# Finding the biaxial strain in the (001) plane that gives MnNi2Pt (Pmm2) a wanted density of states near the Fermi level

At which biaxial strain in the (001) plane does the density of states near the Fermi level of MnNi2Pt (Pmm2) reach 1.31 states/eV per atom, within 0.01 states/eV per atom? We answer this with LDA calculations in SIESTA 5.4.2. Before these calculations, the structures had been relaxed with a different method, PBEsol. The choice is limited to -2, -1, 0, +1 and +2 %, the only settings at which runs can be made.

We start at +1 % and get 1.23 states/eV per atom.

Too low. To learn which way to move, we run a second time at +2 % and get 1.20 states/eV per atom.

From the last two runs, a linear estimate puts the target at about -1.7 %. At -2 %, the nearest available setting, the result is 1.31 states/eV per atom.

This meets the target within the tolerance, and the search ends.